This search finds the pressure for which the lattice parameter a of ScAlO3 (I4/mcm) equals 5.073 Å within 0.007 Å. Calculations: WC, SIESTA. We can only run the calculations at 0, 4, 8 and 16 GPa.

At 0 GPa, the first run gives 5.109 Å.
The current value is too high, and pressure usually shortens the lattice parameters. We therefore try 4 GPa and get 5.069 Å.
That is close enough to 5.073 Å. The search stops after two runs.
An interpolation between runs puts exactly 5.073 Å at about 3.60 GPa.